We seek the biaxial strain in the (10-10) plane at which Cu6PtRh (P-6m2) has a volume per atom of 12.97 Å³, to within 0.02 Å³, and we use PBE in GPAW to find it. The calculations cover only the settings -2, -1, 0, +1 and +2 %.

The search opens with a run at 0 %. It yields 12.89 Å³. The value so far is too low. Since stretching a crystal usually gives it more volume, the next run moves to +1 %, which gives 12.98 Å³.

With this value inside the tolerance, the search stops. It takes two runs in all. To reach exactly 12.97 Å³, interpolation between the runs suggests about +0.89 %.